At which share of N replaced by C does the volume per atom of TaNbN2 (P-6m2) come to 10.83 Å³, within 0.03 Å³? Calculations with PBEsol in VASP are used to answer this. The available settings are limited to 0, 25, 50, 75 and 100 %.

Starting at 25 %, the result is 10.56 Å³.

The value is too low. A single run gives no direction, so a second run follows at 50 %, giving 10.68 Å³.

A linear estimate based on the last two runs gives roughly 81 %. The next run uses 75 %, nearest to that, and yields 10.83 Å³.

With this result the target of 10.83 Å³ is met within the tolerance, after three runs in total.

Runs described in this section are collected below in the order they were carried out.

| share replaced (%) | volume per atom (Å³) |
|---|---|
| 25 | 10.56 |
| 50 | 10.68 |
| 75 | 10.83 |